### The volume per atom of TaSe2 (P6_3/mmc) as a function of pressure

At which pressure does the volume per atom of TaSe2 (P6_3/mmc) come to 21.0 Å³, within 0.1 Å³? We answer this with PBE+D3(BJ) calculations in VASP 6.6.1. Calculations are available only at 0, 1, 2 and 4 GPa.

Starting at 0 GPa, we obtain 21.5 Å³. The value so far is too high. Since pressure lowers the volume per atom, the next run used 1 GPa, which gave 21.0 Å³. The target of 21.0 Å³ is thus met within the tolerance, and the search stops here.